Which of 12 crystals that contain palladium has a mean nearest-neighbour distance of 1.932 Å, within 0.030 Å? The mean nearest-neighbour distance is calculated with PET-MAD-S 1.6+D3(BJ) in UPET, one candidate at a time. Each candidate is listed with its mean atomic mass, which is known beforehand.

| candidate | structure | mean atomic mass (u) |
|---|---|---|
| Rb2PdCl4 | P4/mmm | 60 |
| K2PdCl4 | P4/mmm | 47 |
| PdPtTe4 | P2_1/c | 135 |
| LiTiAlPd | F-43m | 47 |
| Rb4PdPtC4 | C2/m | 69 |
| PdPtSe2S2 | P2_1/c | 87 |
| Cs2PdCl4 | P4/mmm | 73 |
| ZrPdSn | half-Heusler | 105 |
| PdO2 | CdI2 type | 46 |
| Pd3P2S8 | P-3m1 | 49 |
| Na2PdC2 | P-3m1 | 35 |
| Ti2PdPtSiGe | Pmm2 | 83 |

Earlier results for crystals that contain palladium show that a higher mean atomic mass mostly goes with a larger mean nearest-neighbour distance. This is used to guide the choice of candidates.

For PdO2, the first candidate, a mean nearest-neighbour distance of 2.012 Å is calculated. The value exceeds the target. Next, Na2PdC2 is chosen for its lower mean atomic mass (35 u), and 1.931 Å is obtained. This crystal is accordingly taken as the one that was looked for, and no further crystals are examined.